Search among crystals of space group P3m1 for a wanted effective electron mass

Using the unnamed code with r2SCAN, the effective electron mass was computed candidate by candidate to find which of 10 crystals of space group P3m1 comes to 0.162 mₑ within 0.020 mₑ. The geometries used here come from an earlier relaxation with rVV10. The minimum direct gap of each candidate, known from earlier calculations, is listed in the following table.

```
candidate    minimum direct gap (eV)
GeBiSb3Te7                     0.386
In3GeSbS7                      1.010
ScGe2SbTe5                     0.400
Sc3GeSbS7                      1.331
W2SeS3                         1.359
Mo2SeS3                        1.216
GeBiSb3S7                      0.628
ScGeSnSbSe5                    0.812
Ge2BiSbTe5                     0.545
Ga4TeSeS2                      0.692
```

In earlier results for crystals of space group P3m1, a larger minimum direct gap usually came with a larger effective electron mass. Candidates were selected with this in mind.

First in line is In3GeSbS7, yielding 0.483 mₑ.

The value lies above the target. The search therefore moves to Ga4TeSeS2, whose minimum direct gap of 0.692 eV is smaller, and obtains 0.151 mₑ.

Hence this crystal is the one being looked for, and no further candidates need to be examined.